**Adjusting biaxial strain in the (0001) plane to reach a given minimum direct gap in InAlSb2 (P3m1)**

For InAlSb2 (P3m1), the biaxial strain in the (0001) plane giving a minimum direct gap of 0.66 eV, within 0.01 eV, is located through r2SCAN+D3(BJ) calculations in GPAW. Crystal structures were relaxed beforehand with PBE. The answer must come from runs at -1.2, 0, +1.2 and +2.4 %, since these are the only settings that can be computed.

A first calculation at -1.2 % yields 0.69 eV. The first run already used a setting at the end of the range, and its value came out too high. That leaves only the settings on one side of it, so the next run uses 0 %. It gives 0.66 eV. The target is met within the tolerance, which ends the search.